# Finding the biaxial strain in the (11-20) plane at which ZnS (wurtzite) has the desired mean nearest-neighbour distance

The question is at which biaxial strain in the (11-20) plane the mean nearest-neighbour distance of ZnS (wurtzite) reaches 2.3433 Å, within 0.0010 Å. I answered it with Stillinger-Weber calculations in LAMMPS 22 Jul 2025. The set of possible settings is fixed: -3, -1.5, 0, +1.5 and +3 %.

The first run, at 0 %, gives 2.3408 Å.

So far the value is too low. The next setting follows from the fact that stretching a crystal usually moves its atoms apart, which points to +1.5 %. Its result is 2.3477 Å. There is no setting between 0 % and +1.5 %, and the target of 2.3433 Å sits between their results without either being within the tolerance. The closest is 0 %, giving 2.3408 Å. A linear estimate for the target is about +0.5 %.